Using MACE-MPA-0 in MACE, the strain along [0001] under uniaxial stress is varied until the maximum zone-centre phonon frequency without LO shift of YAl3O6 (R3) lies within 1.0 cm⁻¹ of 757.1 cm⁻¹. The available settings were limited to -3.6, -2.4, -1.2 and 0 %.

The search begins at 0 %, with a result of 735.0 cm⁻¹.
Starting at the edge of the range produced a result that was too low. The search therefore continues on the one remaining side with -2.4 %, for which the calculation gives 749.5 cm⁻¹.
From a linear estimate through the last two runs, the target lies near -3.7 %, so the next run is at -3.6 %, the closest setting available. It gives 757.0 cm⁻¹.
This is within the tolerance, and the search ends after three runs.

The complete set of runs, in the order in which they were made, is given in the table below.

| strain (%) | max. phonon at Γ, no LO shift (cm⁻¹) |
|---|---|
| 0 | 735.0 |
| -2.4 | 749.5 |
| -3.6 | 757.0 |